**Which pressure brings AsCl5 (C2/m) to the target volume per atom?**

Here we search for the pressure at which the volume per atom of AsCl5 (C2/m) equals 27.0 Å³ to within 0.2 Å³, using HSE06+D3 in VASP. The settings we can compute are limited to 0, 0.5, 1, 1.5 and 2 GPa.

The first run, at 0 GPa, gives 28.5 Å³. So far the result is too high. We know that pressure lowers the volume per atom, and that points the search toward 1 GPa. The run with 1 GPa gave 26.0 Å³.

The linear estimate from the last two runs is about 0.60 GPa. The nearest setting we can use is 0.5 GPa, and it gives 27.0 Å³. That is inside the tolerance for a target of 27.0 Å³, so we stop after three runs.